Which of the crystals that contain aluminium has the wanted band gap

Which of 15 crystals that contain aluminium has a band gap of 4.039 eV, within 0.200 eV? To find out, I calculated the band gap with r2SCAN+D3(BJ) in GPAW for one candidate after another. The structures used here had already been relaxed with r2SCAN.

Here are the candidates with their mean atomic mass, which I had before the search.

```
candidate          mean atomic mass (u)
AlIn5As4P2 (Pmm2)                  80.2
Al3In2SbAs4 (Cm)                   73.2
Al2O3 (R-3c)                       20.4
Al2Ga4As3P3 (Pm)                   54.2
AlGa2P3 (P3m1)                     43.2
Al5Ga3N8 (P1)                      28.5
AlGa2Sb3 (P3m1)                    88.6
Al2SeS2 (Imm2)                     39.4
Al5As2P3 (C2)                      37.8
Al4SbPN2 (Pm)                      36.1
Al2TeSeS (Cc)                      58.5
Al4GaSb5 (Imm2)                    78.6
AlAuS2 (I-42d)                     72.0
AlBAs2 (P-3m1)                     46.9
AlGa2N3 (R3)                       34.7
```

In my earlier results for crystals that contain aluminium, those with a higher mean atomic mass mostly have a smaller band gap. I used this to guide the choice, but only within crystals that contain aluminium.

The search began with AlBAs2, which gave a band gap of 0.000 eV.

Too low. I picked Al2O3 next, with a lower mean atomic mass of 20.4 u, and obtained 7.207 eV.

Following a straight line through the last two results leads to a mean atomic mass of about 32.0 u. I ran AlGa2N3, the nearest remaining candidate at 34.7 u, and obtained 3.222 eV.

A straight line through the last two results puts the target at a mean atomic mass of about 31.8 u. Of the candidates left, Al5Ga3N8 comes nearest with 28.5 u, and it gave 3.980 eV.

With this result within the tolerance, the search is over after four runs, and this is the crystal I was after.